Which of 9 crystals of space group P-1 that contain oxygen comes to a mean nearest-neighbour distance of 1.558 Å, within 0.020 Å? Calculations with MACE-MPA-0 in MACE, made one candidate at a time, answer this. The mean atomic mass of each candidate is already known and is listed below.

```
candidate      mean atomic mass (u)
ZrHf3O8                       62.89
Ba2ZrHfAg4O8                  68.99
Rb4SnO4                       58.29
Rb4SiO4                       48.22
MgGe2O5                       31.20
TiSiSn2O8                     36.78
Rb4GeO4                       53.17
ZrHf2TiO8                     52.01
Na2NiH4Se2O10                 22.45
```

In earlier results for crystals of space group P-1 that contain oxygen, those with a higher mean atomic mass mostly had a larger mean nearest-neighbour distance. I relied on this when choosing the next candidate.

I began with MgGe2O5, which gave 1.837 Å.

This is too high, so I turned to a crystal with a lower mean atomic mass: Na2NiH4Se2O10, whose mean atomic mass is 22.45 u. It gave 1.558 Å.

The calculation for Na2NiH4Se2O10 gave 1.558 Å, which meets the target of 1.558 Å.